This search finds the biaxial strain in the (001) plane for which Re2MoSe4 (P1) reaches a volume per atom of 20.36 Å³, with a tolerance of 0.06 Å³. Runs use PBEsol in VASP. Only the following settings are available for runs: -1.6, -0.8, 0, +0.8 and +1.6 %.

The search begins at 0 %, with a result of 20.69 Å³. The current value is too high, and stretching a crystal usually gives it more volume. The search therefore moves to -0.8 %. The result there is 20.37 Å³. With this result inside the tolerance, the search ends. It took two runs.